### Solution: choosing among crystals with the cubic perovskite structure that contain oxygen by mean nearest-neighbour distance

The task is to find, among 12 crystals with the cubic perovskite structure that contain oxygen, a crystal whose mean nearest-neighbour distance is 2.136 Å to within 0.008 Å. The mean nearest-neighbour distance is computed with AM05 in SIESTA, one crystal after another.

Below is the mean atomic mass of each candidate, known before the search starts.

```
candidate  mean atomic mass (u)
CaSiO3                    23.23
BaSnO3                    60.81
LaAlO3                    42.78
BaNbO3                    55.65
SrTiO3                    36.70
SrTaO3                    63.31
SrHfO3                    62.82
BaZrO3                    55.31
PbTiO3                    60.61
SnPbO3                    74.78
AgNbO3                    49.75
TiSnO3                    42.91
```

Among crystals with the cubic perovskite structure that contain oxygen, a higher mean atomic mass has so far mostly gone with a larger mean nearest-neighbour distance. This guides the choice of the next candidate.

1. Our first candidate, BaZrO3, gives 2.269 Å.
2. That is too high, so the next candidate has a lower mean atomic mass: LaAlO3, with 42.78 u. It gives 2.048 Å.
3. The linear estimate through the last two points is a mean atomic mass of about 47.77 u. We calculate AgNbO3, whose mean atomic mass of 49.75 u is closest, and get 2.143 Å.

We have found the crystal we were looking for, after three runs.